Using PBE in VASP 6.6.1, we determined the biaxial strain in its plane required for the mean nearest-neighbour distance of W3MoSe6S2 (single layer) to equal 2.4852 Å within 0.0020 Å. Runs are available at -3, -1.5, 0, +1.5 and +3 % and at no other settings.

At 0 %, the initial run gave a value of 2.4808 Å.
The value obtained so far was too low. Since stretching a crystal usually moves its atoms apart, the next run used +3 %, which gave 2.5007 Å.
With the target bracketed by the runs at 0 % and +3 %, the next point was taken at +1.5 %, giving 2.4904 Å.
Although the target of 2.4852 Å is bracketed by the results for 0 % and +1.5 %, two neighbouring settings, neither lies within the tolerance, so the search stops without a match. The closest result is 2.4808 Å, obtained with 0 %. Interpolating linearly, the target would be reached at roughly +0.7 %.